Which of 11 crystals that contain manganese has a Debye temperature of 366 K, within 10 K? We calculate the Debye temperature for one candidate at a time with MACE-MPA-0 in MACE 0.3.16. The table below summarizes what earlier calculations give for the mean nearest-neighbour distance of each candidate.

| candidate | structure | mean nearest-neighbour distance (Å) |
|---|---|---|
| MnTlF3 | cubic perovskite | 2.34 |
| Mn2Fe3Ni5 | P2/m | 2.52 |
| MnFeNi9Pt | P4mm | 2.51 |
| Mn2Fe3Ni3Pt4 | Amm2 | 2.62 |
| MnZnCd2Te4 | Cm | 2.77 |
| TaMnP2 | P-3m1 | 2.37 |
| MnCd3Se4 | Pmm2 | 2.63 |
| MnFe2Ni5Pd4 | Pmm2 | 2.57 |
| MnFe2Ni | P4/mmm | 2.48 |
| Mn2In8NiCu | P422 | 2.78 |
| Mn2CoCuGe2 | P-6m2 | 2.47 |

Looking at earlier results for crystals that contain manganese, a larger mean nearest-neighbour distance usually comes with a lower Debye temperature. The search makes use of this. Our first calculation, for MnZnCd2Te4, yields 168 K. Too low, so a smaller mean nearest-neighbour distance is called for. The next choice is Mn2Fe3Ni5, at 2.52 Å, and it yields 466 K. A linear estimate from the last two results points to a mean nearest-neighbour distance near 2.60 Å. The nearest remaining candidate is Mn2Fe3Ni3Pt4, at 2.62 Å, which yields 360 K. This is the crystal we were looking for, so the search stops here.